The aim here is to find the pressure that gives NaAuBr2 (R-3m) a mean nearest-neighbour distance of 2.873 Å, within 0.002 Å. I ran the calculations with PBEsol in VASP. The settings are limited to 0, 0.5, 1 and 2 GPa, so any run has to use one of them.

At 1 GPa, the first run gave 2.853 Å. The value so far is too low. Since pressure usually brings the atoms closer together, I moved to 0.5 GPa, which gave 2.863 Å.

A linear estimate from the last two runs points to about 0.00 GPa. I used 0 GPa, the closest available setting, and it gave 2.874 Å. Since this lies within the tolerance, no further runs were needed. The search took three runs in total.